The aim of this numerical experiment is to find, among 9 crystals of space group I-42m, one whose maximum zone-centre phonon frequency without LO shift is 375.5 cm⁻¹ within 10.0 cm⁻¹. The maximum zone-centre phonon frequency without LO shift is calculated with PBEsol in the unnamed plane-wave code, one candidate at a time.

The following table lists the mean nearest-neighbour distance of each candidate, as known from earlier calculations.

| candidate | mean nearest-neighbour distance (Å) |
|---|---|
| La4FeRu3Si4 | 2.59 |
| Al4GeSb2Se | 2.52 |
| Mg2AlCuSe4 | 2.45 |
| BaNa2SiS4 | 2.41 |
| Zn2GaAgTe4 | 2.64 |
| Cd4Sn3Pb | 2.94 |
| Cu3SbSe4 | 2.40 |
| SrLi2SnS4 | 2.49 |
| SrLaTi2O6 | 2.08 |

Since earlier results for crystals of space group I-42m show a lower maximum zone-centre phonon frequency without LO shift mostly accompanying a larger mean nearest-neighbour distance, this relation serves as a guide in the search. The search starts with SrLaTi2O6, whose maximum zone-centre phonon frequency without LO shift is calculated to be 737.8 cm⁻¹. The result is above the target, so we continue with Al4GeSb2Se, a candidate with a larger mean nearest-neighbour distance (2.52 Å), and obtain 351.0 cm⁻¹. The straight line through the last two results hits the target near 2.49 Å in mean nearest-neighbour distance. Of the crystals left, SrLi2SnS4 is nearest, with 2.49 Å. It comes out at 372.4 cm⁻¹. With this value inside the tolerance, the crystal sought has been found, and the search ends after three runs.